Calculations with PET-OMat-S in UPET seek the shear strain between [001] and [010] at which the mean nearest-neighbour distance of TiNbMo2 (C2/m) equals 2.690 Å, within 0.002 Å. Runs can be made at 0, +1.5, +3 and +4.5 % only.

The first run is made at +3 %. The result is 2.702 Å. The value is too high. With only one run, the direction is unclear. A run at +4.5 % gives 2.691 Å. The value is within the tolerance of the target, so the search stopped.